To find the pressure that brings the minimum direct gap of InB7N8 (Amm2) to 1.04 eV (within 0.01 eV), I ran a series of rSCAN calculations with GPAW. Before these calculations, the structures had been relaxed with a different method, rev-vdW-DF2. The choice is limited to 0, 1, 2 and 4 GPa, so any answer has to be one of those.

I started at 0 GPa, which gives 1.09 eV. Too high on the first try, and that try was already at one end of the range. So the remaining candidates all lie on one side, and the next run uses 2 GPa, giving 1.04 eV. The result is within the tolerance around the target, which ends the search after two runs.